I search for the pressure at which the band gap of W2Te2SeS (P3m1) comes to 1.08 eV, accepting a deviation of 0.01 eV. Each run is an HSE06@PBE calculation in GPAW. The geometries come from a prior relaxation with r2SCAN+rVV10. For the calculations, I am limited to 0, 0.5, 1 and 2 GPa.

The first run, at 2 GPa, gives 0.96 eV. I began with the setting at the end of the range. The value there is too low, so the remaining candidates all lie on one side, and I continue with 0.5 GPa, which gives 1.05 eV. From the last two points, a straight line gives roughly 0.00 GPa. The closest setting I can use is 0 GPa, and it gives 1.08 eV. The run at 0 GPa gives 1.08 eV, which lies within the tolerance. So the answer is 0 GPa, found in three runs.